Among 11 films that contain gallium, the workflow seeks one with an electron affinity within 0.040 eV of 3.968 eV, calculating the electron affinity with PBEsol in GPAW 26.7.0 for one candidate at a time.

From earlier calculations, the candidates have the following values of band gap:

| candidate | crystal structure | film | band gap (eV) |
|---|---|---|---|
| Ga2PN(11-20) | P3m1 | 3.5 Å | 2.278 |
| GaInTe5(100) | I-4 | 11.9 Å | 0.971 |
| GaP(110) | zinc blende | 9.7 Å | 0.896 |
| AlGaInAs3(11-20) | P3m1 | 6.2 Å | 0.289 |
| Ga2In3Sb5(100) | C2 | 20.1 Å | 0.549 |
| GaAlAs2(010) | Cm | 10.0 Å | 1.315 |
| GaIn2As3(100) | Imm2 | 6.3 Å | 0.321 |
| Ga2GeTe(110) | I-42d | 8.4 Å | 0.570 |
| KGaF4(100) | I-4m2 | 7.4 Å | 4.985 |
| GaInP2(11-20) | R3m | 8.0 Å | 1.307 |
| Ga3Sb2P(11-20) | P3m1 | 4.2 Å | 1.320 |

In earlier results on films that contain gallium, band gaps and electron affinities mostly move in opposite directions, a larger band gap going with a smaller electron affinity. The search relies on this.

Starting with Ga3Sb2P(11-20), the result is 3.643 eV. Next, with a smaller band gap: Ga2In3Sb5(100) (0.549 eV), giving 4.096 eV. The linear estimate from the last two results is a band gap of about 0.767 eV. The closest candidate left is GaP(110), at 0.896 eV, which gives 4.461 eV. For GaP(110), the result moved the wrong way despite its band gap, so the rule of thumb is not exact. The search goes on. To lower the result, GaAlAs2(010) is tried, with a larger band gap of 1.315 eV. It gives 3.996 eV. With this crystal the target 3.968 eV is met, and the search ends after four runs.